We look for the share of Cl replaced by Br that brings the lattice parameter b of TiCl2F2 (Cmmm) to 15.83 Å, with a tolerance of 0.05 Å. Each run uses PBE+D3(BJ) in the unnamed plane-wave code. For this task, you pick your runs from 0, 33.3, 66.7, 83.3 and 100 % and from nothing else.

The first run, at 0 %, gives 15.12 Å. The first value is too low, and the setting behind it already lies at the edge of the range. The remaining candidates all lie on one side, and 66.7 % comes next. It yields 15.84 Å. This lies within the tolerance, so the search stops. Exactly 15.83 Å corresponds to about 65.8 %, interpolated between the runs.